This search looks for the biaxial strain in the (0001) plane that gives CoCuPt (P3m1) a strain normal to the plane of -1.2 % ± 0.1 %. The runs are made with PBEsol in VASP 6.6.1. Results can be obtained at -1.6, -0.8, +0.8 and +1.6 % only.

The search begins at +0.8 %, which gives -0.6 %.

So far the value is too high. It is known that a crystal that is stretched in a plane usually gets thinner across it. This points to +1.6 % as the next setting. The result is -1.2 %. This is within the tolerance of the target. The search ends with two runs in total.